To find which of 14 crystals of space group R3 reaches a formation energy of -0.7602 eV/atom to within 0.1000 eV/atom, candidates were calculated in turn using r2SCAN+rVV10 as implemented in the unnamed plane-wave code. The volume per atom of each candidate is known from earlier calculations and is listed in the following table.

| candidate | volume per atom (Å³) |
|---|---|
| KNaTaNbO6 | 12.433 |
| AlGa5As6 | 22.543 |
| TiZn2SnO6 | 10.774 |
| YAl3O6 | 9.535 |
| LaSc2GaO6 | 11.905 |
| Cr2SiGeS6 | 19.192 |
| NaTaNbCuO6 | 11.277 |
| Mo3Te5Se | 25.312 |
| ScRu2BiO6 | 11.755 |
| MgZnGe2O6 | 9.708 |
| PdIClO8 | 14.233 |
| Hf3Te5Se | 30.093 |
| PtIClO8 | 14.257 |
| YSc3O6 | 12.200 |

In earlier results for crystals of space group R3, the volume per atom and the formation energy mostly rise together, and this relation guided which candidate came next.

The first candidate is NaTaNbCuO6, whose formation energy comes out as -2.5070 eV/atom.

The result lies below the target, and the search moves to a larger volume per atom. For Cr2SiGeS6 (19.192 Å³) the calculation yields -0.8283 eV/atom.

Its result meets the target of -0.7602 eV/atom within the tolerance, which identifies it as the crystal sought.